It is to be determined at which strain along [001] under uniaxial stress the volume per atom of SiGeO4 (I4_1md) is 8.842 Å³, with a tolerance of 0.005 Å³. Rigid-ion Morse calculations in LAMMPS are used for this. The runs are limited to -2, -1, 0, +1 and +2 %, and no other settings can be calculated.

A first run was made at 0 %, giving 8.894 Å³. The result so far is too high. Given that stretching a crystal usually gives it more volume, the appropriate next setting is -1 %, and the value obtained with it is 8.868 Å³. A linear estimate from the last two runs places the target near -2.0 %. The closest available setting is -2 %, where 8.842 Å³ was obtained. The tolerance is met, so the search is ended here.

The table below lists every run described above, in chronological order.

```
strain (%)  volume per atom (Å³)
0                          8.894
-1                         8.868
-2                         8.842
```